Picking a crystal by its effective electron mass among crystals of four elements

Which of these 16 crystals of four elements has an effective electron mass of 0.50 mₑ, within 0.02 mₑ? We'll check them one by one, using HISS in the unnamed code. Each candidate has a known minimum direct gap from earlier calculations. They are listed below.

```
candidate,structure,minimum direct gap (eV)
In6SbAs4P,P3m1,0.4
Y2Sc2InN5,C2/m,2.6
Al2Ga4P3N3,P3m1,0.6
Zn2AlAuTe4,I-42m,2.1
MgBeGe2As4,I-4,2.0
MgBeSi2As4,I-4,2.1
BaSrZr2O6,Imm2,6.0
Sc2Ga2InN5,C2/m,4.0
Al2GaIn2N5,R3m,2.7
Al2Cu2SeS3,C2,3.5
Sc2Al2InN5,C2/m,3.9
Al2GaIn2As5,R3m,1.4
Sc2TaN3O,Immm,1.7
Li3AlGa2O6,P-31m,8.1
NaZn2AlTe4,I-42m,2.5
HfZn2SiO6,R3,6.6
```

Earlier results on crystals of four elements tell us something. Minimum direct gaps and effective electron masses mostly rise together there. A larger minimum direct gap points to a larger effective electron mass. That guides the search. We start with Sc2TaN3O. Its effective electron mass comes out at 0.27 mₑ. That's below the target. We go for a larger minimum direct gap: Sc2Ga2InN5, with 4.0 eV. Result: 0.55 mₑ. The straight line through the last two results hits the target near 3.6 eV in minimum direct gap. Of the crystals left, Al2Cu2SeS3 is nearest, with 3.5 eV. It comes out at 0.32 mₑ. From the last two points, a straight line gives a minimum direct gap of roughly 3.9 eV. Sc2Al2InN5 is closest among the rest, at 3.9 eV. We get 0.52 mₑ. That matches 0.50 mₑ. This is the one. It took four runs.